**Locating a wanted maximum atomic spin moment among crystals that contain indium**

One candidate at a time, PBE+U calculations in VASP give the maximum atomic spin moment of 16 crystals that contain indium, with the aim of reaching 3.0 μB within 0.2 μB.

The following table lists the volume per atom of each candidate, taken from earlier calculations.

```json
[
  {"candidate": "GdIn2Ir4Si4 (I-42m)", "volume per atom (Å³)": 18.25},
  {"candidate": "InFeF4 (C2/c)", "volume per atom (Å³)": 15.80},
  {"candidate": "Rb2EuIn7 (Cmcm)", "volume per atom (Å³)": 32.30},
  {"candidate": "BaMn4InO7 (Cmc2_1)", "volume per atom (Å³)": 14.55},
  {"candidate": "NaMn2InTe4 (I-42m)", "volume per atom (Å³)": 36.41},
  {"candidate": "EuAlIn6Pt2 (I4/mmm)", "volume per atom (Å³)": 23.59},
  {"candidate": "MnIn6Si2O9 (Fm-3m)", "volume per atom (Å³)": 14.69},
  {"candidate": "EuGa2In (I4_1/amd)", "volume per atom (Å³)": 24.99},
  {"candidate": "Sr3InFeO6 (R-3c)", "volume per atom (Å³)": 14.41},
  {"candidate": "EuInIr (Pnma)", "volume per atom (Å³)": 23.65},
  {"candidate": "Cr2InBiO6 (R3)", "volume per atom (Å³)": 12.05},
  {"candidate": "VIn6Ge2O9 (I4/mmm)", "volume per atom (Å³)": 15.85},
  {"candidate": "GdIn7Ni2 (I4/mmm)", "volume per atom (Å³)": 22.18},
  {"candidate": "MnIn3F6 (P4/mnc)", "volume per atom (Å³)": 17.36},
  {"candidate": "Eu2In2S3O2 (C2/m)", "volume per atom (Å³)": 21.34},
  {"candidate": "InNiCu2F7 (Imma)", "volume per atom (Å³)": 13.47}
]
```

For crystals that contain indium, earlier results indicate that the volume per atom and the maximum atomic spin moment tend to rise together: a larger volume per atom mostly means a larger maximum atomic spin moment. The choice of candidates follows this. Starting with EuAlIn6Pt2, the calculation gives 6.7 μB. The result is too high. Turning to a smaller volume per atom, the next candidate is Cr2InBiO6 (12.05 Å³), which gives 2.9 μB. This crystal is the one that was looked for, and the search ends after two runs.